To find the strain along [010] under uniaxial stress that gives Ge2N2O (Cmc2_1) a uniaxial stress of -1.9 GPa (within 0.3 GPa), I ran a series of LDA calculations in VASP. Of all the settings one might want, only -2, -1, +1 and +2 % can actually be computed.

I started at -1 %, which gives -1.4 GPa. The value so far is too high. Since more stretching needs more tensile stress, the next setting to try is -2 %, which gives -2.7 GPa. The neighbouring settings -2 % and -1 % give results on either side of -1.9 GPa, but both miss the tolerance, and there is nothing in between to try. The better of the two is -1 %, with -1.4 GPa. Linear interpolation between them suggests the target would be reached at about -1.4 %.